**Finding the biaxial strain in the (001) plane at which GaSb (zinc blende) has the desired mean nearest-neighbour distance**

At what biaxial strain in the (001) plane does the mean nearest-neighbour distance of GaSb (zinc blende) reach 2.707 Å, within 0.003 Å? This is determined by calculations with PW91 in GPAW. Calculations are possible at 0, +1.5, +3 and +4.5 % and at no other settings.

The search begins at 0 %, with a result of 2.686 Å. It is known that stretching a crystal usually moves its atoms apart. With the current value too low, this points to +1.5 % as the next setting, which gives 2.701 Å. The last step did not go far enough. Continuing to +4.5 % gives 2.732 Å. The target is bracketed by +1.5 % and +4.5 %. A run at +3 %, which lies between them, gives 2.716 Å. No setting meets the tolerance. The target of 2.707 Å lies between the results for +1.5 % and +3 %, which are neighbouring settings, but neither result is close enough. The closer of the two is +1.5 %, with 2.701 Å. A straight line between the two results reaches the target at about +2.1 %.